# The biaxial strain in the (001) plane that gives InPt3 (Cu3Au type) a chosen mean nearest-neighbour distance

For InPt3 (Cu3Au type), the mean nearest-neighbour distance depends on biaxial strain in the (001) plane. The aim is a value of 2.7782 Å, within 0.0020 Å. The calculations are done with PBEsol in Quantum ESPRESSO 7.5. The settings at which a calculation may be performed are restricted to -1.5, -1, -0.5 and 0 %.

The first result is 2.8058 Å. It comes from the run at -0.5 %. So far the result was too high. It is known that stretching a crystal usually moves its atoms apart. That pointed to -1 % as the next setting. The run gave 2.7917 Å. A linear estimate from the last two runs points to about -1.48 %. The run at -1.5 % is the nearest possible. Its value is 2.7776 Å. The value is close enough to the target. No further runs are needed.